### Young's modulus among crystals that contain nitrogen

Out of 12 crystals that contain nitrogen, we want the one with a Young's modulus of 282.0 GPa, within 10.0 GPa. Calculations use PET-OMat-S in UPET and treat one candidate at a time.

The formation energy of every candidate is already known from previous calculations. The values are collected here:

| candidate | structure | formation energy (eV/atom) |
|---|---|---|
| YScGaN3 | Cm | -1.1823 |
| Al2Ga3InN6 | R3 | -0.7185 |
| Sc4CN3 | Pm-3m | -1.5062 |
| ScIn2N3 | Immm | -0.4424 |
| GaIn2As2N | Cm | -0.1262 |
| AlCuBrN | R3m | 0.0251 |
| YIn3N4 | Cmmm | -0.2612 |
| AlGa3In2N6 | Pm | -0.4103 |
| Hf4CN2 | I-4m2 | -1.3716 |
| ZrHf2TiN4 | Cm | -1.7916 |
| YInN2 | P3m1 | -0.7656 |
| AlGaPN | Pm | -0.4600 |

In earlier work on crystals that contain nitrogen, crystals with a higher formation energy mostly had a lower Young's modulus. We rely on this trend, within crystals that contain nitrogen, to pick the next candidate.

For YIn3N4, the first crystal we calculate, the Young's modulus is 219.8 GPa. With the value too low, the next choice is Al2Ga3InN6, which has a lower formation energy of -0.7185 eV/atom and gives 253.9 GPa. Drawing a straight line through the last two results, we expect the target at a formation energy of roughly -1.0953 eV/atom. We take YScGaN3 (-1.1823 eV/atom) and obtain 161.6 GPa. Here the trend breaks down: YScGaN3 ends up further from the target. We keep in mind that the formation energy is only a rough guide and continue. As the value falls short of the target, the next candidate is chosen with a lower formation energy. This is ZrHf2TiN4 (-1.7916 eV/atom), which yields 346.1 GPa. The linear estimate through the last two points is a formation energy of about -1.5799 eV/atom. We calculate Sc4CN3, whose formation energy of -1.5062 eV/atom is closest, and get 280.5 GPa. That makes it the crystal we set out to find.